## Searching crystals that contain indium for a given elastic constant C13

I searched 12 crystals that contain indium for an elastic constant C13 of 29.26 GPa, with a tolerance of 3.00 GPa, calculating one candidate at a time with PET-MAD-S 1.6 in UPET 0.3.1.

The table below lists the mean nearest-neighbour distance of every candidate, as known from earlier calculations.

```
candidate             mean nearest-neighbour distance (Å)
AlInAg2Te4 (I-4)                                     2.70
Cs3RbLi2In2I12 (R3m)                                 3.16
Ga2InBi2P (P3m1)                                     2.60
LiTa2InN4 (I-4m2)                                    2.17
Al2In (CdI2 type)                                    2.87
V2In (I4/mmm)                                        2.64
GaInP2 (P3m1)                                        2.41
YSc2InN4 (I-4m2)                                     2.26
InBSb2 (P-4m2)                                       2.47
AlIn2As3 (I-4m2)                                     2.56
ScInN2 (P4/nmm)                                      2.24
Al3In3Sb5P (P3m1)                                    2.67
```

For crystals that contain indium, earlier results show that those with a larger mean nearest-neighbour distance mostly have a lower elastic constant C13, so I used that to guide the choice. The first run, on AlIn2As3, gives 47.69 GPa. With the value too high, the next candidate is Al3In3Sb5P, with a larger mean nearest-neighbour distance (2.67 Å). It yields 29.12 GPa. This is the one, and the search ends here.